**Searching crystals with the bcc structure for a set elastic constant C12**

The task was to find, among 8 crystals with the bcc structure, one whose elastic constant C12 was 243.80 GPa within 6.00 GPa. Candidates were calculated one at a time with PBEsol in VASP. Earlier calculations had given the mean nearest-neighbour distance for every candidate, as listed below.

| candidate | mean nearest-neighbour distance (Å) |
|---|---|
| Ta | 2.84 |
| Rb | 4.82 |
| Sc | 3.14 |
| Ni | 2.38 |
| Tl | 3.34 |
| Ca | 3.74 |
| Mo | 2.71 |
| Sn | 3.24 |

For crystals with the bcc structure, a larger mean nearest-neighbour distance had mostly come with a lower elastic constant C12 in earlier results, so the search followed that trend.

We started with Ca, which gave 17.73 GPa.

Since the result was too low, we chose Ni, with a smaller mean nearest-neighbour distance of 2.38 Å. It gave 245.99 GPa.

With this result the crystal was identified, and the search was complete.